### Finding the share of Ti replaced by Ag at which Ti (hcp) reaches a target density

The question here is at which share of Ti replaced by Ag the density of Ti (hcp) reaches 4.71 g/cm³, within 0.30 g/cm³. Calculations with SevenNet-l3i5 in SevenNet 0.13.0 are used to answer it. Within this work, runs are possible at 0, 62.5, 75 and 100 % and at no other settings.

The first run, at 75 %, gives 8.72 g/cm³. Since the value is too high and one run alone cannot show the direction, a second run follows at 62.5 %, giving 8.13 g/cm³.

Moving on in the same direction, the next run is at 0 % and gives 4.58 g/cm³. This is within the tolerance, so the search ends here.